### Picking one of the crystals of space group C2/c by its band gap

Here we ask which of 12 crystals of space group C2/c comes within 0.200 eV of a band gap of 1.450 eV. Calculations with r2SCAN in VASP are run for one candidate after another.

Here are the values of formation energy for the candidates, known from earlier calculations.

```
candidate,formation energy (eV/atom)
LuScSi2O7,-3.4890
Ag2PbO2,-0.6657
NaSbO2,-1.6761
Ta3WC4,-0.4870
Sc3InN4,-1.6236
LuAlSi2O7,-3.2462
K2As4S7,-0.5443
Ge2SnO6,-1.7852
Na2PbO2,-1.3470
HfSnS4,-0.9952
Sr2MgPd2,-0.5847
BaSrZrHfO6,-3.6875
```

Earlier results for crystals of space group C2/c show that those with a higher formation energy mostly have a smaller band gap. We use this to guide the choice among the candidates.

The first candidate is LuAlSi2O7, and its band gap comes out at 5.073 eV. The result is above the target. We therefore move to a higher formation energy and try Ag2PbO2 (-0.6657 eV/atom), which gives 1.546 eV. This is the crystal we were looking for.